# Finding the strain along [1-100] under uniaxial stress that gives Mg2GeSnO6 (R3) a chosen minimum direct gap

At which strain along [1-100] under uniaxial stress does the minimum direct gap of Mg2GeSnO6 (R3) reach 3.289 eV, to within 0.004 eV? Calculations with vdW-DF-C09 in SIESTA 5.4.2 answer the question. The structures themselves come from an earlier relaxation with PBEsol. The available runs cover -1.6, -0.8, 0, +0.8 and +1.6 % and nothing in between.

A first run at 0 % returns 3.260 eV.

The value is below the target. One point gives no direction, so we try +0.8 % next and get 3.220 eV.

A linear estimate based on the last two runs lands at about −0.58 %, so the next run uses −0.8 %, the nearest available setting. It gives 3.280 eV.

The value moved toward the target without reaching it. Going further on, to −1.6 %, gives 3.289 eV.

This result falls inside the tolerance, and the search stops here.